The density of ScAlN2 (R-3m) is to be brought to 4.31 g/cm³ (tolerance 0.01 g/cm³) by varying the biaxial strain in the (0001) plane. Each run uses PBEsol in GPAW. Only the following settings are open for runs: -2.4, -1.6, -0.8 and 0 %.

First run at 0 %: 4.26 g/cm³.

Value too low at this point. Because stretching a crystal usually lowers its density, the correction points toward −0.8 %. Run at −0.8 %: 4.31 g/cm³. The target was 4.31 g/cm³, and this result is within tolerance. Done.